**Which biaxial strain in the (010) plane gives Si5Ge6Sn (C2) the wanted strain normal to the plane**

The goal is to find the biaxial strain in the (010) plane at which the strain normal to the plane of Si5Ge6Sn (C2) comes to -1.6 %, give or take 0.2 %. The tool for this is PBEsol, run in the unnamed plane-wave code. The calculations could be run only at -2, -1, +1 and +2 %.

The first run, at -2 %, gives 1.6 %. The result is too high. Basic physics says that a crystal that is stretched in a plane usually gets thinner across it. This makes +1 % the sensible next setting. It returns -0.8 %. A linear estimate from the last two runs puts the target near +2.0 %. We run at +2 %, the nearest setting. The result is -1.6 %. This result is close enough to the target of -1.6 %. The search is over after three runs.